**Mean nearest-neighbour distance among crystals of space group R-3m that contain selenium**

The task is to find, among 9 crystals of space group R-3m that contain selenium, a crystal whose mean nearest-neighbour distance is 2.7829 Å to within 0.0100 Å. The mean nearest-neighbour distance is computed with LDA in SIESTA 5.4.2, one crystal after another.

The mean atomic mass is already known for every candidate and is listed below.

```
candidate   mean atomic mass (u)
Cd4Te3Se                  113.93
GeSb2Se4                   90.29
Sn2Se3S                    84.40
Al2HgSe2                   82.50
AlSiSe                     44.68
PbBi6Se10                 132.40
TlBiSe2                   142.83
SnPb4Se3S2                124.85
Ge5Se3S2                   66.42
```

In earlier work on crystals of space group R-3m that contain selenium, crystals with a higher mean atomic mass mostly had a larger mean nearest-neighbour distance. We rely on this trend, within crystals of space group R-3m that contain selenium, to pick the next candidate.

Starting with Sn2Se3S, we find a mean nearest-neighbour distance of 2.6608 Å. As the value falls short of the target, the next candidate is chosen with a higher mean atomic mass. This is Cd4Te3Se (113.93 u), which yields 2.9114 Å. Fitting a straight line to the last two results points to a mean atomic mass of about 98.79 u. The nearest candidate left is GeSb2Se4 with 90.29 u, and we find 2.7827 Å. We have found the crystal we were looking for, after three runs.